For Zr2SN2 (P6_3/mmc), we look for the strain along [1-100] under uniaxial stress that gives a density of 5.471 g/cm³ within 0.005 g/cm³. Each run is a calculation with PET-MAD-S 1.6 in UPET. Only the settings -3, -1.5, 0, +1.5 and +3 % can be used in the calculations.

Starting at −1.5 %, the value comes out as 5.542 g/cm³. It is known that stretching a crystal usually lowers its density. With the present value too high, the search therefore continues with 0 %, and the result is 5.518 g/cm³.

The last two runs suggest, by a linear estimate, a setting of about +2.9 %. The closest one available is +3 %, and it yields 5.468 g/cm³. This agrees with the target of 5.471 g/cm³ within the tolerance, which concludes the search after three runs.